We look for a crystal among 12 crystals that contain cadmium whose volume per atom is 12.3 Å³, to within 0.7 Å³. Candidates are calculated one by one with rSCAN in VASP 6.6.1. The mean atomic mass of each candidate is already known and is listed below.

```
candidate	structure	mean atomic mass (u)
ZnCdTeSe	P3m1	96.1
YCd	CsCl type	100.7
CaCdO2	P4/mmm	46.1
CdPbP2	P-4m2	95.4
CdS	P6_3mc	72.2
CdPbS2	P3m1	95.9
Cd5Se4S	R3m	91.0
CdSiN2	R3m	42.1
ZnCdSe2	P3m1	83.9
CdSe2	Pa-3	90.1
Al4CdO7	C2/c	27.7
RbCdBr3	P6_3mc	87.5
```

Among crystals that contain cadmium, a higher mean atomic mass has mostly gone with a larger volume per atom in earlier results. We use this to pick the next candidate.

Starting with ZnCdTeSe, we obtain 28.8 Å³.

The result lies above the target, so the search moves to a lower mean atomic mass. CdSiN2, at 42.1 u, gives 12.2 Å³.

This crystal is the one the search was for. It took two runs to find it.